Which of 12 crystals of space group P-3m1 comes to a volume per atom of 10.1 Å³, within 0.7 Å³, is found by calculating the candidates one after another with r2SCAN+rVV10 in VASP. To guide the choice, the table below gives the mean atomic mass of each candidate, which is known in advance.

```
candidate  mean atomic mass (u)
Cs2PtC2                      97
B2PN                         17
BaMg2Sb2                     86
In2Ge2S5                     59
IrRu4                       119
AlNi                         43
HfSnSe4                     102
ScBN2                        21
Rb2PtC2                      78
W2MoO9                       51
ZrTaSe4                      98
K2PtC2                       59
```

For crystals of space group P-3m1, earlier results suggest a useful rule: where the mean atomic mass is higher, the volume per atom is mostly larger too. This helps decide which candidate to try. For BaMg2Sb2, tried first, the volume per atom is 32.2 Å³. Too high, so we move to a lower mean atomic mass. The choice is B2PN, whose mean atomic mass is 17 u, and its result is 7.7 Å³. Joining the last two results with a straight line points to a mean atomic mass near 24 u. The closest remaining candidate is ScBN2, at 21 u, which yields 9.9 Å³. That result lies within the tolerance, which makes this crystal the one being sought. The search ends after three runs.